**Searching crystals of space group P6_3/mcm that contain silicon for one with a wanted formation energy**

To find, among 9 crystals of space group P6_3/mcm that contain silicon, the one with a formation energy of -0.643 eV/atom, within 0.020 eV/atom, I calculated the candidates one by one using PET-OMat-S in UPET 0.3.1. For each candidate, the mean nearest-neighbour distance is known from earlier calculations. Here they are:

| candidate | mean nearest-neighbour distance (Å) |
|---|---|
| Mn5Si3 | 2.351 |
| Fe5Si3 | 2.319 |
| Sc5Si3 | 2.747 |
| Zr5Si3 | 2.747 |
| V5Si3 | 2.449 |
| Mo5Si3 | 2.518 |
| Ta5Si3 | 2.610 |
| Ru5Si3 | 2.416 |
| Zr3W2Si3 | 2.682 |

For crystals of space group P6_3/mcm that contain silicon, earlier results show the mean nearest-neighbour distance and formation energy mostly move in opposite directions: where the mean nearest-neighbour distance is larger, the formation energy is mostly lower. That guided the choice.

My first choice was Ru5Si3, and its formation energy turned out to be -0.371 eV/atom. Since the result was above the target, I moved to Zr3W2Si3, with a larger mean nearest-neighbour distance of 2.682 Å, and got -0.632 eV/atom. This time the result was -0.632 eV/atom for Zr3W2Si3, close enough to -0.643 eV/atom, and two runs had been enough.